Sought here is a crystal among 11 crystals that contain indium with a bulk modulus of 68.69 GPa, within 6.00 GPa. Values come from PET-OMAD-S in UPET, one candidate at a time. The volume per atom of each candidate is known from earlier calculations, as listed below.

```
candidate      structure  volume per atom (Å³)
In5SbAs2P2           R3m                 28.24
Ga2InBi3            P3m1                 33.74
In5Sb3As2            R3m                 32.01
ScAlInAs3           Imm2                 26.18
In2AsP             I-42d                 26.77
Cs2InAgBr3Cl3       Cmcm                 30.46
Al3Ga3InAs7           Cm                 23.53
YSc4InN6            C2/m                 11.91
AlIn2Sb3            Imm2                 32.59
TaInO4              P2/c                 12.09
Al2GaIn2As3P2         Pm                 23.81
```

Guiding the choice is a trend from earlier results for crystals that contain indium: those with a larger volume per atom mostly have a lower bulk modulus. A first calculation, for ScAlInAs3, returns 60.57 GPa. Too low. Turning to a smaller volume per atom, the next candidate is Al2GaIn2As3P2 (23.81 Å³), which gives 65.32 GPa. This crystal is the one sought, matching 68.69 GPa. The search ends after two runs.